Among 12 films that contain selenium, a crystal with an electron affinity of 2.530 eV within 0.100 eV is sought. The electron affinity is obtained for one candidate after another from r2SCAN calculations in GPAW 26.7.0. The candidates and their band gap, as obtained in earlier calculations, are listed in the table below.

| candidate | crystal structure | film | band gap (eV) |
|---|---|---|---|
| Cd2TeSe(010) | Pmn2_1 | 8.9 Å | 1.69 |
| GaTlSe2(100) | I4/mcm | 11.9 Å | 1.01 |
| SnPbTeSe(11-20) | R3m | 4.4 Å | 1.35 |
| Ca2TeSe(11-20) | R3m | 9.5 Å | 2.92 |
| AlInTl2Se4(100) | I-42m | 12.0 Å | 1.19 |
| InAgSe2(110) | I-42d | 4.3 Å | 2.23 |
| Cd3Te2Se(010) | Imm2 | 13.5 Å | 1.50 |
| Pb4TeSeS2(100) | C2/m | 14.1 Å | 1.42 |
| ZnHgTeSe(11-20) | P3m1 | 10.8 Å | 1.19 |
| CaSe(001) | rock salt | 5.9 Å | 2.95 |
| MgZn2Se3(11-20) | P3m1 | 6.1 Å | 2.71 |
| Cs2Se(001) | Pnma | 21.4 Å | 2.11 |

Earlier results for films that contain selenium show that those with a larger band gap mostly have a smaller electron affinity. This guides the choice of the next candidate.

Starting with GaTlSe2(100), the calculation yields an electron affinity of 4.993 eV. Since the result exceeds the target, the next candidate should have a larger band gap. This is InAgSe2(110) (2.23 eV), which gives 3.895 eV. To lower the result, the next crystal has a larger band gap: CaSe(001), at 2.95 eV. Its calculation gives 2.181 eV. A linear estimate from the last two results places the target near a band gap of 2.80 eV. The closest remaining candidate is MgZn2Se3(11-20), at 2.71 eV. Its result is 3.307 eV. Drawing a straight line through the two most recent results gives a band gap of roughly 2.88 eV. Among those left, Ca2TeSe(11-20) (2.92 eV) is nearest and yields 2.480 eV. This crystal matches the target of 2.530 eV within the tolerance. The search ends after five runs.